### A target surface energy in films with (001) faces that contain tin

Which of these 10 films with (001) faces that contain tin has a surface energy of 0.35 J/m², within 0.03 J/m²? We'll check them one by one, using PBEsol in GPAW. The table below shows the mean nearest-neighbour distance for each candidate. We have these from earlier calculations.

```
candidate,crystal structure,film,mean nearest-neighbour distance (Å)
AgAu2Sn(001),Cmcm,4.9 Å,2.907
Na4SnS4(001),P-42_1c,6.9 Å,2.570
CuAuSn(001),I4/mmm,12.8 Å,2.714
SnO2(001),Pbcn,5.3 Å,2.000
SnTe(001),rock salt,18.9 Å,3.000
Li2AgSn2(001),I4_1/amd,9.9 Å,2.734
AuSn2(001),I4/mmm,19.4 Å,2.976
RhSn(001),P2_13,5.1 Å,2.629
PtSn4(001),Ccce,6.4 Å,2.642
AuSn4(001),Ccce,6.4 Å,2.700
```

Earlier results on films with (001) faces that contain tin tell us something. Mean nearest-neighbour distances and surface energies mostly move in opposite directions there. A larger mean nearest-neighbour distance points to a lower surface energy. That guides the search.

1. We start with SnO2(001). Its surface energy comes out at 1.42 J/m².
2. Too high. So next we want a larger mean nearest-neighbour distance. That's Li2AgSn2(001), at 2.734 Å. It gives 1.09 J/m².
3. Above target. Next is SnTe(001), whose mean nearest-neighbour distance is larger, at 3.000 Å. We get 0.24 J/m².
4. Draw a straight line through the last two results. Target at a mean nearest-neighbour distance of about 2.966 Å. So we take AuSn2(001), whose mean nearest-neighbour distance is 2.976 Å. That gives 0.36 J/m².

That is within the tolerance of the target. So we have found it, after four runs.